**Screening crystals that contain tantalum for a set volume per atom**

Here we ask which of 11 crystals that contain tantalum comes within 0.3 Å³ of a volume per atom of 10.1 Å³. Calculations with r2SCAN in VASP 6.6.1 are run for one candidate after another.

The mean atomic mass of the candidates is already available and is listed here.

| candidate | structure | mean atomic mass (u) |
|---|---|---|
| LuTaS2 | P-6m2 | 105.01 |
| TaIr5 | C2/m | 190.34 |
| Ta4NbC5 | R-3m | 87.68 |
| Ta3W2C5 | I4/mmm | 97.06 |
| Zr2TaNb2N5 | Imm2 | 61.92 |
| Ta2VCN2 | Pm | 75.48 |
| LiTaO3 | Pnma | 47.18 |
| TaNb5C2N4 | C2/m | 60.46 |
| TiTaNbN3 | C2/c | 60.62 |
| TiTa4WC6 | C2/m | 85.63 |
| Ta3Si | Pm-3n | 142.73 |

Among crystals that contain tantalum, a higher mean atomic mass usually goes with a larger volume per atom, according to earlier results. This helps us decide which candidate to try next.

First up is Zr2TaNb2N5. Its volume per atom is 11.2 Å³.

The value lies above the target, so we turn to LiTaO3, whose mean atomic mass of 47.18 u is lower. It comes out at 10.1 Å³.

This is the crystal that meets the target, found after two runs.